# The uniaxial stress of GaIn3TeSe3 (P3m1) as a function of strain along [0001] under uniaxial stress

We want to find the strain along [0001] under uniaxial stress at which GaIn3TeSe3 (P3m1) has a uniaxial stress of 0.33 GPa, to within 0.07 GPa. The calculations use PBE+D3(BJ) in VASP. Only the settings -2, -1, +1 and +2 % can actually be computed here.

A first run at +2 % comes out at 0.58 GPa. We are too high at the moment. Recall that more stretching needs more tensile stress. Following that, we try +1 % next, which gives 0.32 GPa.

This is within the tolerance, and no further runs are needed. For exactly 0.33 GPa, interpolation between the runs gives about +1.04 %.